YSc2InN4 (P4/mmm): solving for the biaxial strain in the (001) plane that yields a given band gap

At what biaxial strain in the (001) plane does YSc2InN4 (P4/mmm) reach a band gap of 1.014 eV, to within 0.010 eV? To find out, we run HSE06 calculations in VASP at several settings. We started from structures that had been relaxed with r2SCAN. Only the following settings are available for runs: -1, 0, +1 and +2 %.

Running at 0 % first, we obtain 1.202 eV. Too high so far. A second run at +1 % will show which direction to take, and it gives 1.111 eV. A linear estimate from the last two runs suggests +2.1 %. The nearest setting on offer is +2 %, and it gives 1.013 eV. The result falls within the tolerance, which completes the search.